### The share of Zn replaced by Cd at which Mg3Zn5S8 (Pm) reaches a target volume per atom

This section looks at the volume per atom of Mg3Zn5S8 (Pm). We look for the share of Zn replaced by Cd where it equals 19.76 Å³, within 0.20 Å³. All runs use LDA in VASP. Only the following settings are possible for the runs: 0, 20, 60, 80 and 100 %.

The first result, at 100 %, is 23.24 Å³. The search started at one end of the range, and the result was too high. That leaves only the settings on one side. I chose 80 % for the next run. The result was 22.53 Å³.

A linear estimate from the last two runs gives about 2 %. The closest setting we have is 0 %. The run there gives 19.84 Å³. This result is within the tolerance. The search took three runs in total.